At which biaxial strain in the (10-10) plane does the mean nearest-neighbour distance of In2S3 (R-3c) reach 2.5958 Å, within 0.0006 Å? We answer this with calculations using PBE in Quantum ESPRESSO 7.5. For this question, the set of allowed settings is fixed: -1, 0, +1 and +2 %.

The first setting tried is 0 %, which gives 2.5939 Å. The next run uses +2 % and gives 2.5972 Å. This choice follows from two facts: the value so far is too low, and stretching a crystal usually moves its atoms apart.

A straight line through the last two runs reaches the target at about +1.2 %. The nearest available setting is +1 %, and it gives 2.5954 Å. No further runs are needed, because this value is within the tolerance. In total, the search took three runs.